Among 9 crystals that contain lithium, one is sought whose bulk modulus equals 39.0 GPa to within 4.0 GPa. Candidates are calculated one by one with MACE-MPA-0 in MACE. For each candidate, the formation energy is already available from previous calculations.

| candidate | structure | formation energy (eV/atom) |
|---|---|---|
| Li4MgHg3 | Im-3m | -0.3048 |
| LiAg7O4 | R-3m | -0.3783 |
| Li4ZnIn2Co | R3m | -0.1504 |
| LiOsPb2O6 | Fm-3m | -1.3532 |
| RbLiTa2O6 | Pmm2 | -2.7635 |
| Li5TiAs2N | P4/mmm | -0.6775 |
| Li3Mg2 | C2/m | -0.0353 |
| LiYO2 | P6_3/mmc | -2.9696 |
| LiTaO3 | R3c | -2.8780 |

The choice is guided by earlier results for crystals that contain lithium. In these, a higher formation energy mostly accompanies a lower bulk modulus.

1. The first candidate is RbLiTa2O6. Its bulk modulus comes out as 124.4 GPa.
2. The result exceeds the target. The next candidate should have a higher formation energy, and Li3Mg2, at -0.0353 eV/atom, is chosen. It yields 24.2 GPa.
3. By a linear estimate from the last two results, the target corresponds to a formation energy near -0.4383 eV/atom. LiAg7O4, with -0.3783 eV/atom, is the closest remaining candidate and gives 58.7 GPa.
4. Joining the last two results by a straight line gives a formation energy of about -0.1824 eV/atom for the target. Li4ZnIn2Co, whose formation energy is -0.1504 eV/atom, is the nearest remaining choice and gives 46.3 GPa.

No crystal was found. The formation energy sought lies between -0.1504 eV/atom and -0.0353 eV/atom, according to the results obtained and the rule that directed the search. There is no untried candidate within these bounds. Of the crystals computed in four runs, Li4ZnIn2Co came closest, with 46.3 GPa.